**Matching a set volume per atom for MgSe (rock salt) by varying the share of Mg replaced by Ca**

The aim is to find the share of Mg replaced by Ca at which the volume per atom of MgSe (rock salt) reaches 23.76 Å³, to within 0.30 Å³. This is determined from calculations with SevenNet-0 in SevenNet. Calculations are available only at 0, 25, 50, 75 and 100 %.

The search begins at 0 %, which gives 20.94 Å³.

With the first result too low at an end of the range, only one side of the settings was left to try. Setting 50 % came next and yielded 23.79 Å³. That is close enough to the target of 23.76 Å³, and the search stops after two runs.